Biaxial strain in the (0001) plane needed for a given in-plane stress in GaSe (P6_3/mmc)

At what biaxial strain in the (0001) plane is the in-plane stress of GaSe (P6_3/mmc) equal to -2.86 GPa, within 0.30 GPa? PBE+D3(BJ) calculations in VASP give the answer. The search is limited to -2.4, -1.2, +1.2 and +2.4 %, as runs at other settings are not possible.

At +1.2 % the result is 1.26 GPa. The value so far is too high. Since more stretching needs more tensile stress, the next setting is -2.4 %. It gives -2.98 GPa. Close enough to the target. Search finished after two runs.